Finding the pressure that gives Rb12IBr10Cl (C2/m) a target lattice parameter b

The question is at which pressure the lattice parameter b of Rb12IBr10Cl (C2/m) reaches 7.718 Å, within 0.020 Å. I approached it with PBEsol calculations in GPAW. Runs are possible at 0, 1.5, 3 and 4.5 GPa and at no other settings.

At 0 GPa, the calculation gives 8.173 Å. At this point the result is too high. It is known that pressure usually shortens the lattice parameters, so the search moves to 1.5 GPa. This gives 7.975 Å. A straight line through the last two runs reaches the target at about 3.4 GPa. The nearest available setting is 3 GPa, which gave 7.832 Å. Drawing a straight line through the two most recent points puts the target near 4.2 GPa, so the next run is at 4.5 GPa, the closest setting available, and it yields 7.719 Å. That is close enough to the target of 7.718 Å, and the search concludes after four runs.